Which biaxial strain in the (111) plane brings NaF (rock salt) to the desired mean nearest-neighbour distance

Using PBE in Quantum ESPRESSO, I searched for the biaxial strain in the (111) plane at which the mean nearest-neighbour distance of NaF (rock salt) equals 2.3496 Å, within a tolerance of 0.0020 Å. As it stands, we can compute results at -0.75, 0, +0.75 and +1.5 % and at no other settings.

The calculation at 0 %, the first of the series, gave 2.3463 Å. With the result too low, I relied on the fact that stretching a crystal usually moves its atoms apart. That points towards +1.5 %, which gave 2.3619 Å. As the runs at 0 % and +1.5 % lie on either side of the target, the next run was at +0.75 %, between them, giving 2.3541 Å. Neither 0 % nor +0.75 % gives a result within the tolerance, although these two settings are neighbours and their results lie on either side of 2.3496 Å. Of the two, 0 % comes closest with 2.3463 Å. Interpolating linearly between them would put 2.3496 Å at about +0.32 %.